### Choice of a crystal among crystals that contain aluminium by volume per atom

Among 12 crystals that contain aluminium, which one reaches a volume per atom of 21.250 Å³ within 0.700 Å³? PET-OMat-S calculations in UPET test one candidate at a time. For each candidate, the mean atomic mass is already available:

| candidate | structure | mean atomic mass (u) |
|---|---|---|
| AlSbP2 | R3m | 53 |
| Al2Ga2P3N | Fmm2 | 38 |
| Ti2Al6CuPt3 | Cmmm | 76 |
| AlGa3SbAs2P | Pm | 67 |
| Al5Ni3Cu2 | P4/mmm | 44 |
| Al5Co2Ru3 | C2/m | 56 |
| LiAlO2 | I4_1/amd | 16 |
| Al3In3As4P2 | Cm | 66 |
| AlGa2In2P5 | Cm | 55 |
| AlC2N | Pmm2 | 16 |
| AlGa5SbAs5 | P3m1 | 73 |
| EuAl3Ga | I4mm | 61 |

The search is guided by a trend seen in earlier results for crystals that contain aluminium: where the mean atomic mass is higher, the volume per atom is mostly larger as well.

The search starts with AlGa5SbAs5, which gives 24.768 Å³.

To lower the result, a crystal with a lower mean atomic mass is taken: EuAl3Ga (61 u). Its result is 20.772 Å³.

EuAl3Ga meets the target with 20.772 Å³, after two runs.